# Volume per atom of HfN (rock salt) as a function of pressure

At which pressure does HfN (rock salt) reach a volume per atom of 11.373 Å³, within 0.010 Å³? Runs with PBEsol in ABINIT answer this. The grid of settings is fixed at 0, 1.5, 3 and 6 GPa, so every run has to use one of these.

The first calculation, at 6 GPa, returns 11.143 Å³. Current result: too low. Because pressure lowers the volume per atom, 3 GPa is the setting to try next. The run gives 11.252 Å³. Drawing a line through the last two results gives about -0.3 GPa. At 0 GPa the result is 11.368 Å³. This result is close enough to 11.373 Å³, and the search ends.